Which biaxial strain in the (0001) plane brings the volume per atom of GaCuO2 (P6_3/mmc) to 11.290 Å³, give or take 0.020 Å³? The answer comes from PBE calculations in VASP. The data set covers -0.8, 0, +0.8 and +1.6 % and no intermediate settings.

At 0 %, the starting run gives 11.434 Å³. The value so far is too high. Since stretching a crystal usually gives it more volume, the next run uses -0.8 %, which gives 11.288 Å³. Since this lies within the tolerance of the target, no further runs are needed.